This page tracks a search: what biaxial strain in the (001) plane brings the minimum direct gap of La4ZnHgSe8 (I-4) to 1.308 eV, to within 0.007 eV? The calculations use PBEsol+U in VASP 6.6.1. We relax the crystal structures with PBE before these calculations. We can run the calculations only at -2, -1, 0, +1 and +2 %.

Starting at 0 %, we obtain 1.407 eV.

Since the value is too high and one point gives no direction, we add a run at -1 %, which yields 1.364 eV.

Fitting a straight line to the last two runs puts the target near -2.3 %. We take -2 %, the closest setting, which yields 1.308 eV.

That is within the tolerance, so no further runs are needed.

The table below lists every run described above, in the order we made them.

| strain (%) | minimum direct gap (eV) |
|---|---|
| 0 | 1.407 |
| -1 | 1.364 |
| -2 | 1.308 |